Among 12 crystals that contain indium, we look for one whose maximum zone-centre phonon frequency without LO shift lies within 30.0 cm⁻¹ of 582.7 cm⁻¹. The calculations use MACE 0.3.16 at the MACE-MPA-0 level, one candidate at a time. Earlier calculations give the following values of volume per atom for the candidates.

```json
[
  {"candidate": "Sc2In3B3N8", "structure": "Pm", "volume per atom (Å³)": 11.4},
  {"candidate": "AlGaInAs3", "structure": "Cm", "volume per atom (Å³)": 25.5},
  {"candidate": "YIn2N3", "structure": "P-3m1", "volume per atom (Å³)": 13.7},
  {"candidate": "In2Cd3SiO8", "structure": "Cm", "volume per atom (Å³)": 13.6},
  {"candidate": "GaIn2Sb3", "structure": "P3m1", "volume per atom (Å³)": 34.0},
  {"candidate": "AgInTe2", "structure": "I-42d", "volume per atom (Å³)": 35.1},
  {"candidate": "InNi2CuSb", "structure": "P3m1", "volume per atom (Å³)": 16.2},
  {"candidate": "In2Cd2O5", "structure": "P6_3/mmc", "volume per atom (Å³)": 15.3},
  {"candidate": "ScInO3", "structure": "R32", "volume per atom (Å³)": 12.6},
  {"candidate": "CsInS2", "structure": "I4/mcm", "volume per atom (Å³)": 32.1},
  {"candidate": "ScInSiSnO7", "structure": "P1", "volume per atom (Å³)": 13.5},
  {"candidate": "InBSb2", "structure": "Cm", "volume per atom (Å³)": 22.6}
]
```

Among crystals that contain indium, a larger volume per atom has mostly gone with a lower maximum zone-centre phonon frequency without LO shift in earlier results. The search uses this to decide which candidate to try.

1. The search starts with Sc2In3B3N8. Its maximum zone-centre phonon frequency without LO shift comes out at 947.8 cm⁻¹.
2. Too high. The next choice is InBSb2, whose volume per atom of 22.6 Å³ is larger, and it yields 480.9 cm⁻¹.
3. The result lies below the target. We therefore move to a smaller volume per atom and try InNi2CuSb (16.2 Å³), which gives 229.2 cm⁻¹.
4. The result for InNi2CuSb moved away from the target, contrary to the rule of thumb, so the volume per atom does not determine the outcome on its own. The search continues. As the value falls short of the target, a crystal with a smaller volume per atom is chosen next. This is ScInO3, at 12.6 Å³, and the result is 589.5 cm⁻¹.

The value is close enough to 582.7 cm⁻¹, so this is the crystal required.